The strain along [100] under uniaxial stress is sought at which Si2N2O (Cmc2_1) has a band gap of 5.12 eV, with a tolerance of 0.02 eV. Calculations with PBEsol in GPAW decide the question. The atomic positions and cell shapes come from an earlier relaxation with LDA. Runs can be performed at -2.4, -1.2, 0, +1.2 and +2.4 %, and at no other setting.

At +2.4 % the calculation yields 4.98 eV. An extreme setting was used first and gave a value below the target. The search is thus confined to the settings on the opposite side, of which 0 % is taken next. It yields 5.24 eV.

From the last two runs a linear estimate gives about +1.1 %, so the next run is at +1.2 %, the nearest setting to it. It returns 5.12 eV. With this result the target of 5.12 eV is reached within the tolerance, and the search stops.